This entry records a search over strain along [001] under uniaxial stress for BaNaTiBiO6 (F-43m). The target is a volume per atom of 13.45 Å³, within 0.02 Å³, and each run is a PBEsol calculation in VASP. The available runs cover -2, -1, 0, +1 and +2 % and nothing in between.

I start at 0 % and get 13.38 Å³. At this point the value was too low, and it is known that stretching a crystal usually gives it more volume. Following that, I tried +2 %, which gave 13.54 Å³.

From a straight line through the last two runs I expect the target near +0.9 %, so I go to +1 %, the closest available. The result is 13.46 Å³. So the answer is +1 %, where the value is 13.46 Å³, close enough to 13.45 Å³. I needed three runs.